Data on crystals that contain rhodium: selection by transverse speed of sound

Sought: a crystal among 11 crystals that contain rhodium whose transverse speed of sound is 1.81 km/s, within 0.02 km/s. The transverse speed of sound is obtained with SevenNet-0 in SevenNet 0.13.0, for one candidate at a time. The candidates are listed below together with their known mean atomic mass.

```
candidate,structure,mean atomic mass (u)
CoRh,WC type,81
Fe2Ni2Pt3Rh,Cmmm,115
KInRh,half-Heusler,86
TiCoRhRu,Pmmm,78
Co4Rh3Ru5,C2,87
LiLuRhSb,F-43m,102
HfRhSi,P-62m,103
Al2NiRh,P4/mmm,54
MnGaNiRh,Pmmm,72
RhW,WC type,143
Al3CoRh2,P-3m1,58
```

Among crystals that contain rhodium, a higher mean atomic mass has mostly been found together with a lower transverse speed of sound in earlier results, and the selection was guided accordingly.

The search begins with LiLuRhSb, which gives 1.49 km/s. A crystal with a lower mean atomic mass is required, as the last value is too low. MnGaNiRh, whose mean atomic mass is 72 u, yields 2.08 km/s. The straight line through the two latest results indicates a mean atomic mass of about 86 u. Among those left, KInRh, at 86 u, is nearest. It yields 1.83 km/s. The target of 1.81 km/s is matched within the tolerance by this crystal, and the search was closed after three runs.